Calculations with HSE06 in the unnamed plane-wave code are used to find the biaxial strain in the (100) plane that gives TaAl3 (I4/mmm) a density of 6.93 g/cm³, with a tolerance of 0.01 g/cm³. Runs are available at -1.5, -1, -0.5 and 0 % and at no intermediate or further settings.

Starting at -1.5 %, the calculated value is 7.09 g/cm³. It is known that stretching a crystal usually lowers its density. With the current value too high, this points to -0.5 % as the next setting. The run gave 6.98 g/cm³. A straight line through the last two runs reaches the target at about -0.05 %. The nearest available setting is 0 %, which gives 6.93 g/cm³. This is within the tolerance, so the search ends after three runs.